Among 9 crystals of space group P3m1 that contain gold, the aim is to find one whose mean nearest-neighbour distance is 2.7546 Å, within 0.0080 Å. Each candidate is calculated in turn with MACE-MPA-0 using MACE. Below, each candidate is listed with its mean atomic mass, which is known beforehand.

| candidate | mean atomic mass (u) |
|---|---|
| Cu5AuI6 | 106.34 |
| In4Co3Au | 104.13 |
| In2Au6PdBi | 172.69 |
| NaAuCl2 | 72.72 |
| Cu3Au3Sn5Bi | 132.01 |
| AuPdSnBi | 157.77 |
| CoCuAu | 106.48 |
| Cu2Au4Pd3Sn3 | 132.53 |
| Cu3Au3Sn5Sb | 124.74 |

In earlier results for crystals of space group P3m1 that contain gold, mean atomic mass and mean nearest-neighbour distance have mostly risen together, a higher mean atomic mass going with a larger mean nearest-neighbour distance. This helps decide which candidate to try.

1. For the first candidate, NaAuCl2, the result is 2.5934 Å.
2. Since the value is too low, the search turns to a higher mean atomic mass, choosing Cu2Au4Pd3Sn3 (132.53 u). It gives 2.6187 Å.
3. The result is below the target. The next candidate, In2Au6PdBi, has a higher mean atomic mass of 172.69 u and gives 2.8025 Å.
4. A straight line through the last two results puts the target at a mean atomic mass of about 162.22 u. Among the crystals left, AuPdSnBi comes nearest, at 157.77 u, and gives 2.7930 Å.

The search ended without a match. Judging by the results so far and the rule that guided the search, the wanted crystal should have a mean atomic mass between 132.53 u and 157.77 u, but none of the untried candidates falls in that range. The closest result was that of AuPdSnBi, at 2.7930 Å.